**Uniaxial stress of Hf2Ti2C3N (R-3m) as a function of strain along [0001] under uniaxial stress**

Question: at which strain along [0001] under uniaxial stress does the uniaxial stress of Hf2Ti2C3N (R-3m) reach 13.3 GPa, within 1.0 GPa? Calculations with PBE in VASP answer it. The set of possible settings is fixed. It consists of -3, -1.5, +1.5 and +3 %.

At +1.5 %, the first run gives 6.6 GPa.

Because more stretching needs more tensile stress and the current value is too low, the next setting to try is +3 %. This yields 13.0 GPa. This lies within the tolerance. The search ends.